Among 11 crystals of three elements, one is sought whose effective electron mass equals 0.58 mₑ to within 0.04 mₑ. Candidates are calculated in turn with LDA, using Quantum ESPRESSO. The crystal structures had previously been relaxed with PBEsol, and these calculations were made on the relaxed structures.

For each of the candidates, the band gap is already known from previous calculations and is shown below.

```json
[
  {"candidate": "YTaO4 (P2_1)", "band gap (eV)": 3.040},
  {"candidate": "Cd2SeS (P-4m2)", "band gap (eV)": 0.508},
  {"candidate": "MgGeO3 (Pnma)", "band gap (eV)": 3.084},
  {"candidate": "BeSeO4 (I-4)", "band gap (eV)": 3.989},
  {"candidate": "Cs3BrCl2 (P-6m2)", "band gap (eV)": 4.181},
  {"candidate": "LiAlC (P6_3/mmc)", "band gap (eV)": 1.934},
  {"candidate": "ScAl5N6 (P3m1)", "band gap (eV)": 2.926},
  {"candidate": "ScAlO3 (R32)", "band gap (eV)": 4.306},
  {"candidate": "Ca2AsCl (P3m1)", "band gap (eV)": 1.548},
  {"candidate": "Al4AsP3 (I-42m)", "band gap (eV)": 1.280},
  {"candidate": "ScAl3N4 (P3m1)", "band gap (eV)": 2.938}
]
```

Earlier results for crystals of three elements show that those with a larger band gap mostly have a larger effective electron mass. This guides the choice of candidates.

For YTaO4, the first candidate, the calculation yields 1.38 mₑ.

The value lies above the target. The search therefore turns to Al4AsP3, whose band gap of 1.280 eV is smaller, and obtains 0.30 mₑ.

Drawing a straight line through the last two points, one expects the target at a band gap of roughly 1.736 eV. Ca2AsCl, with 1.548 eV, lies nearest to this and yields 0.31 mₑ.

This is too low, so a crystal with a larger band gap is taken next: LiAlC, whose band gap is 1.934 eV. It gives 0.32 mₑ.

A larger band gap is called for, as the last value was too low. For ScAl5N6, with a band gap of 2.926 eV, the calculation gives 0.97 mₑ.

The search ends without a match. From the results so far and the rule that guided the search, the wanted crystal should have a band gap between 1.934 eV and 2.926 eV. None of the untried candidates falls in that range. The closest result was that of LiAlC, at 0.32 mₑ.